Sought is the pressure at which VAlGe2 (R3m) has a Fermi velocity of 3.04 ×10⁵ m/s, within 0.04 ×10⁵ m/s. Calculations with TPSS in VASP 6.6.1 are used. The calculations were based on structures previously relaxed with PBEsol. Results can be obtained at 0, 5, 10 and 20 GPa and at no intermediate or additional settings.

The first run, at 0 GPa, gives 2.30 ×10⁵ m/s. With the end of the range already tried and found too low, the remaining settings all lay on one side. Of these, 5 GPa was chosen next. It gave 2.38 ×10⁵ m/s. Continuing in the same direction, a run at 20 GPa gives 3.04 ×10⁵ m/s. This result lies within the tolerance of the target value, so no further runs were made.